# Finding the pressure at which FeC5O5 (C2/c) reaches a target density

We determine at what pressure the density of FeC5O5 (C2/c) comes to 2.21 g/cm³ within a tolerance of 0.02 g/cm³. The calculations are carried out with r2SCAN+D3(BJ) in the unnamed code. The setup permits computations at 0, 1, 2 and 3 GPa, and no further settings are included in the series.

The first run, at 0 GPa, gives 1.97 g/cm³. As the current result is too low and pressure raises the density, the search continues on the side this indicates, with 2 GPa. That run gives 2.22 g/cm³.

This lies within the tolerance around the target of 2.21 g/cm³, so the search ends here after two runs. Interpolation between the results places the exact value of 2.21 g/cm³ at about 1.92 GPa.